# Search among crystals that contain scandium for a target effective hole mass

Search over 14 crystals that contain scandium for an effective hole mass of 2.458 mₑ, within 0.080 mₑ. Method: LDA. Program: CP2K. One candidate per run. The calculations use structures relaxed beforehand with PBEsol.

Known band gap, taken from earlier calculations, per candidate:

| candidate | band gap (eV) |
|---|---|
| YScAl2N4 (Pmm2) | 0.67 |
| Sc3Al2N5 (C2/m) | 0.44 |
| ScAl4InN6 (Cm) | 2.53 |
| Sc2GaN3 (P-3m1) | 0.68 |
| ScAlIn2N4 (P3m1) | 1.00 |
| Sc5GaInN7 (Cm) | 0.67 |
| Sc2AlGaN4 (Cm) | 0.89 |
| LaScInBiO6 (Pm) | 1.86 |
| Sc2ZnO4 (spinel) | 2.94 |
| YScAl2N4 (P4/mmm) | 0.34 |
| YSc2Ga3N6 (P3m1) | 0.66 |
| Y2Sc4GaInN8 (Fmm2) | 0.59 |
| ScAlGa2O6 (P1) | 2.95 |
| ScGaO3 (C2/c) | 2.70 |

The choice follows a trend seen in earlier results for crystals that contain scandium. There, a larger band gap mostly means a larger effective hole mass.

1. Sc5GaInN7 is calculated first. It gives 0.647 mₑ.
2. The result is below the target. ScAl4InN6 has a larger band gap (2.53 eV) and is tried next. It gives 1.119 mₑ.
3. That is too low. So the next candidate has a larger band gap: ScAlGa2O6, with 2.95 eV. It gives 3.783 mₑ.
4. By a straight line through the two latest results, the target lies near a band gap of 2.74 eV. ScGaO3 is closest among the rest, at 2.70 eV, and gives 2.424 mₑ.

This is the crystal searched for. The search ends.